Dependence of the minimum direct gap of Si2N2O (Cmc2_1) on thickness of a film with (110) faces

The target is a minimum direct gap of 3.944 eV for Si2N2O (Cmc2_1), within 0.010 eV. The corresponding thickness of a film with (110) faces is located by a sequence of PBEsol calculations in VASP. Calculations can be carried out only at 4.7, 9.4, 14.1 and 18.8 Å.

At 9.4 Å, the first calculation yields 3.836 eV. This is below the target. To establish which way the value changes, a second run is made at 18.8 Å, with the result 3.937 eV. Since this is within the tolerance, the search terminates here, having required two runs.